Among 9 sheets that contain germanium, one with a band gap of 1.2 eV, within 0.1 eV, is sought. Candidates are calculated one at a time with rev-vdW-DF2 in CP2K.

For each candidate, the mean nearest-neighbour distance is known from earlier calculations:

| candidate | form | mean nearest-neighbour distance (Å) |
|---|---|---|
| GeTe | single layer | 2.7616 |
| GeSnS4 | 2 layers | 2.2937 |
| Ge2TeSe | single layer | 2.6766 |
| GeBi2Te3Se | single layer | 3.0102 |
| ScGeBiTe4 | 2 layers | 2.9919 |
| InGeSbSe4 | single layer | 2.7428 |
| Ge2SeS | 4 layers | 2.5159 |
| GeS | single layer | 2.4424 |
| GeBi2Te4 | 2 layers | 3.0671 |

The choice is guided by earlier results for sheets that contain germanium: where the mean nearest-neighbour distance is larger, values of band gap are mostly lower. Calculated first, GeS gives 1.7 eV. The value is too high, so InGeSbSe4 is tried next for its larger mean nearest-neighbour distance of 2.7428 Å. It gives 0.6 eV. Linear estimate from the last two results: a mean nearest-neighbour distance of about 2.5789 Å. Next is Ge2SeS, nearest at 2.5159 Å, giving 0.9 eV. For a target of 1.2 eV, the search rule and the results so far narrow the mean nearest-neighbour distance to between 2.4424 Å and 2.5159 Å. No untried candidate lies in this interval, so the search stops here. The closest result remains 0.9 eV, for Ge2SeS.